The search covers 13 crystals that contain tin and stops at one whose band gap is 3.45 eV, within 0.10 eV. Calculations use PBE in Quantum ESPRESSO, one candidate per run. The crystal structures were relaxed beforehand with a different method, PBEsol. For all candidates, the mean atomic mass is known beforehand:

| candidate | structure | mean atomic mass (u) |
|---|---|---|
| GeSn3O8 | P3 | 46.40 |
| HfSiSnO6 | P2 | 46.81 |
| Si3SnO8 | C2/m | 27.58 |
| Mn3Fe3GeSn | P-6m2 | 65.46 |
| ZnSnO3 | R32 | 46.42 |
| MgSnPb3S5 | I4mm | 92.49 |
| Mg2GeSnO6 | R3 | 33.59 |
| SrTi2SnO6 | P4/mmm | 39.81 |
| Ge3SnO8 | P2 | 38.72 |
| MgSnN2 | P3m1 | 42.76 |
| CoPdSn4 | P4/mmm | 106.70 |
| Ni2SnBi | P-6m2 | 111.27 |
| Sn2SN2 | P6_3/mmc | 59.50 |

Earlier results for crystals that contain tin show that those with a higher mean atomic mass mostly have a smaller band gap. The search uses this to choose the next candidate.

The first candidate is MgSnN2, with a band gap of 0.00 eV. The result is too low, so the next candidate has a lower mean atomic mass: Si3SnO8, with 27.58 u. It gives 3.39 eV. This crystal meets the target of 3.45 eV, found after two runs.